## Which strain along [1-100] under uniaxial stress gives MoC (WC type) the right mean nearest-neighbour distance

At which strain along [1-100] under uniaxial stress does MoC (WC type) reach a mean nearest-neighbour distance of 2.1617 Å, within 0.0020 Å? We answer that by running LDA calculations in GPAW. We can only run it at -2, -1, 0, +1 and +2 %, so those are the settings to pick from.

Starting at 0 %, we get 2.1654 Å. The value so far is too high, and we know that stretching a crystal usually moves its atoms apart. That points us to −2 %, which gives 2.1496 Å. With the target between the runs at −2 % and 0 %, −1 % is the natural next step. It gives 2.1572 Å. The target of 2.1617 Å lies between the results for −1 % and 0 %, which are neighbouring settings, but neither one is within the tolerance. The closer of the two is 0 %, at 2.1654 Å. A straight line between the two results would hit the target at about −0.5 %.